### Picking a candidate from crystals of two elements by transverse speed of sound

The question is which of 11 crystals of two elements has a transverse speed of sound of 9.12 km/s, within 0.10 km/s. We calculate the transverse speed of sound one candidate at a time with GFN1-xTB in tblite 0.8.0.

From earlier calculations, the candidates have the following values of volume per atom:

| candidate | volume per atom (Å³) |
|---|---|
| Si2Sn (I4_1/amd) | 25.0 |
| SiC7 (P-43m) | 7.0 |
| BAs (zinc blende) | 13.1 |
| Si5Sn3 (Pm) | 25.5 |
| GeC3 (P-4m2) | 8.6 |
| SiSn2 (P3m1) | 29.8 |
| Ir7W (Fm-3m) | 15.3 |
| Ge3C5 (P-43m) | 10.4 |
| TiC (rock salt) | 9.8 |
| Si5Sn (C2/m) | 23.4 |
| TiRh7 (Fm-3m) | 14.2 |

Earlier work on crystals of two elements gives a useful rule of thumb: larger volume per atom, mostly lower transverse speed of sound. That is what steers the next pick.

1. First up is Si5Sn3, with a transverse speed of sound of 2.66 km/s.
2. Too low. Next is SiC7, whose volume per atom is smaller at 7.0 Å³, and it gives 9.19 km/s.

That matches the target of 9.12 km/s, and the search ends with this crystal.